### Screening crystals that contain tantalum for a target density

This entry searches 12 crystals that contain tantalum for a density of 14.73 g/cm³ within 0.30 g/cm³, calculating one candidate at a time by PBEsol in Quantum ESPRESSO. Known beforehand is the mean atomic mass of each candidate. It is listed here.

\begin{tabular}{lrr}
\hline
candidate & structure & mean atomic mass (u) \\
\hline
TiTaRh6 & Fm-3m & 106 \\
TaVBi2O8 & P2/c & 65 \\
Ta3NbC2 & P2/m & 110 \\
TaRh6W & P4/mmm & 123 \\
TiTaN2 & P3m1 & 64 \\
Ta4Ru2C3N3 & P-62m & 84 \\
TaMo2 & I4/mmm & 124 \\
Ta3Sn & Cu3Au type & 165 \\
TaW7 & P2/m & 183 \\
HfTa3C4 & P-43m & 96 \\
TaGaPb2N4 & P4mm & 90 \\
HfTaN2 & P4/mmm & 97 \\
\hline
\end{tabular}

For crystals that contain tantalum, earlier results show that a higher density mostly comes with a higher mean atomic mass. This guides my choice among the candidates.

1. A first calculation, for Ta3NbC2, gives a density of 13.36 g/cm³.
2. Since the result lies below the target, I choose a candidate with a higher mean atomic mass. It is TaRh6W (123 u), and the result is 14.49 g/cm³.

This crystal fits 14.73 g/cm³, and it ends the search after two runs.